## Adjusting strain along [0001] under uniaxial stress to reach a chosen mean nearest-neighbour distance in GaBSbP (P3m1)

Here the strain along [0001] under uniaxial stress is varied until the calculated mean nearest-neighbour distance of GaBSbP (P3m1) lies within 0.001 Å of 2.180 Å. All runs use MACE-MPA-0 in MACE 0.3.16. Runs are possible only at the following settings: -4.5, -3, -1.5 and 0 %.

Starting at −4.5 %, the workflow obtains 2.161 Å. The latest result is too low. The next setting is taken from the side indicated by the fact that stretching a crystal usually moves its atoms apart, so the search proceeds to −1.5 %, where the value is 2.173 Å. From the last two points, a linear estimate places the target at roughly +0.3 %. The run at 0 %, the closest setting on offer, returns 2.181 Å. With this, the target of 2.180 Å is met within the tolerance, and no further runs are needed.